To find, among 8 crystals of the Cu3Au type, the one with a density of states near the Fermi level of 1.798 states/eV per atom, within 0.050 states/eV per atom, I calculated the candidates one by one using vdW-DF-cx in VASP 6.6.1. Earlier calculations give the mean nearest-neighbour distance for every candidate, and I have collected these in the following table.

| candidate | mean nearest-neighbour distance (Å) |
|---|---|
| Pt3Rh | 2.75 |
| Ti3Cu | 2.78 |
| Ti3Au | 2.84 |
| ZrIr3 | 2.79 |
| ZrHg3 | 3.10 |
| Ti3Sn | 2.91 |
| LaIn3 | 3.34 |
| ZrAl3 | 2.89 |

In earlier results for crystals of the Cu3Au type, the ones with a larger mean nearest-neighbour distance mostly have a lower density of states near the Fermi level, so I picked candidates with that in mind.

To begin with I took Ti3Au, which gave 1.599 states/eV per atom.

The value fell short, so I went on to Ti3Cu, whose mean nearest-neighbour distance of 2.78 Å is smaller. It came out at 1.668 states/eV per atom.

Being too low, the result pointed to a crystal with a smaller mean nearest-neighbour distance. That was Pt3Rh, at 2.75 Å, with a result of 1.791 states/eV per atom.

That makes this crystal the one being looked for, and the search stops here.